## Search among crystals of three elements for a given Debye temperature

I am looking for a crystal among 10 crystals of three elements whose Debye temperature is 255.7 K, give or take 10.0 K. Each candidate is calculated separately with PET-OMat-S in UPET. Known values of the mean atomic mass for all candidates:

| candidate | structure | mean atomic mass (u) |
|---|---|---|
| NiAuSn2 | R3 | 123 |
| SiSn2Pb | R3m | 118 |
| Al3Bi2As | P3m1 | 96 |
| GaCo3N | Pm-3m | 52 |
| FeNiPd2 | P2/m | 82 |
| Zr2TeSe | Amm2 | 97 |
| Fe2Co3Pt3 | P4mm | 109 |
| Co10NiPd | P3m1 | 63 |
| Al4AsP3 | Cm | 34 |
| CrAl8Mo | C2/m | 36 |

Earlier results for crystals of three elements show that those with a higher mean atomic mass mostly have a lower Debye temperature. This relation guides the choice among the candidates.

Starting with Fe2Co3Pt3, I obtain a Debye temperature of 352.3 K. Since the result is above the target, I picked a crystal with a higher mean atomic mass: NiAuSn2, at 123 u. It gives 190.1 K. A linear estimate from the last two results points to a mean atomic mass near 117 u. The closest remaining crystal is SiSn2Pb, at 118 u, which gives 191.8 K. Search status: ended without a candidate. The guiding rule, applied to the results so far, places the wanted mean atomic mass between 109 u and 118 u. None of the candidates I have not yet tried lies in that window. For reference, the closest value I obtained was 191.8 K, for SiSn2Pb.